At what pressure does the density of LuHfAlO5 (Amm2) come to 7.330 g/cm³, within 0.010 g/cm³? The runs below, done with optB88-vdW in SIESTA, answer this. I should say that runs are possible at 0, 2, 4 and 6 GPa and at nothing in between.

The first setting tried was 2 GPa, and it gave 7.243 g/cm³. The value so far is too low. Since pressure raises the density, the next setting belongs on the side that corrects this, so I tried 6 GPa, which gives 7.418 g/cm³.

A straight line through the last two runs reaches the target at about 4.0 GPa. The nearest setting available is 4 GPa, which gave 7.333 g/cm³. This result is close enough to 7.330 g/cm³, so no further runs are needed. The search took three runs in total.